Crystals that contain silver: selection by bulk modulus

The task is to find, among 12 crystals that contain silver, one with a bulk modulus of 38.3 GPa to within 7.0 GPa. Candidates are calculated one by one with PET-MAD-S 1.6 in UPET 0.3.1.

For each candidate, the volume per atom has already been calculated. The values are as follows.

```
candidate    structure  volume per atom (Å³)
ZrAg              R-3m                20.416
NbAgRu2        Heusler                15.074
Ca2AgSb        Heusler                26.826
Ga2Ag9Sn         P-3m1                17.743
LiCdAg2         P4/mmm                17.126
ZnAg3Pt4        I4/mmm                15.715
InAg9SnBi         P3m1                19.430
AgRu5WMo          Amm2                14.291
CsAgClF         P4/mmm                29.732
YMgAg            P-62m                23.253
La3Ag3AuSn4         Cm                25.266
AgSn2As2          R-3m                23.816
```

Within crystals that contain silver, earlier work shows that a lower bulk modulus is mostly found together with a larger volume per atom, and candidates are chosen accordingly.

The first candidate is InAg9SnBi, with a bulk modulus of 71.5 GPa.

The result exceeds the target. The next candidate is therefore ZrAg, whose volume per atom is larger at 20.416 Å³, and it yields 68.8 GPa.

With the result above the target, YMgAg follows, having a volume per atom of 23.253 Å³, which is larger. Its result is 50.2 GPa.

From the last two results, a linear estimate suggests a volume per atom of about 25.068 Å³. The remaining candidate nearest to this is La3Ag3AuSn4 (25.266 Å³), giving 63.6 GPa.

With La3Ag3AuSn4, the search moves away from the target despite the rule of thumb, indicating that more than the volume per atom matters. With the result above the target, Ca2AgSb follows, having a volume per atom of 26.826 Å³, which is larger. Its result is 40.4 GPa.

This crystal meets the target within the tolerance and is the one sought, found after five runs.